# Target effective hole mass in crystals of space group R3m

Using rSCAN in VASP, the effective hole mass is calculated for candidates from 12 crystals of space group R3m in turn until one lies within 0.010 mₑ of 0.133 mₑ. All structures had previously been relaxed with PBE.

For each candidate, the band gap from earlier calculations is given below.

| candidate | band gap (eV) |
|---|---|
| YSc2In2N5 | 1.15 |
| BaPbSeS | 2.03 |
| Al5Sb4P | 0.52 |
| Al5As2P3 | 1.70 |
| MgPbSeS | 1.13 |
| InBN2 | 1.05 |
| B2PN | 0.54 |
| Al2SbAs | 0.78 |
| MgCd4O5 | 0.32 |
| AlGaSbAs | 0.63 |
| Si4GePbN8 | 1.28 |
| SnC | 0.91 |

Among crystals of space group R3m, a larger band gap has mostly gone with a larger effective hole mass in earlier results. The choice of candidates follows this trend.

The search starts with SnC, which gives 0.199 mₑ.

Above target. Next is Al2SbAs, chosen for its smaller band gap (0.78 eV), with the result 0.212 mₑ.

Contrary to the expected trend, Al2SbAs moved the value away from the target. The band gap is therefore not the only factor, and the search goes on. To bring the value down, AlGaSbAs is calculated next, with a smaller band gap of 0.63 eV. It yields 0.127 mₑ.

This crystal meets the target, which ends the search.